# Determination of the biaxial strain in the (001) plane that yields a prescribed band gap in Ga2AsP (Pmn2_1)

A sequence of runs with PBEsol in the unnamed code is carried out to identify the biaxial strain in the (001) plane at which the band gap of Ga2AsP (Pmn2_1) equals 0.80 eV within 0.01 eV. The settings considered here are restricted to -1, 0, +1 and +2 %.

An initial run is made at +1 % and results in 0.95 eV.

Since the value is too high and the direction of change is not yet known, a second calculation is carried out at +2 %, yielding 0.80 eV.

The result is therefore sufficiently close to the target of 0.80 eV, and no further runs were needed.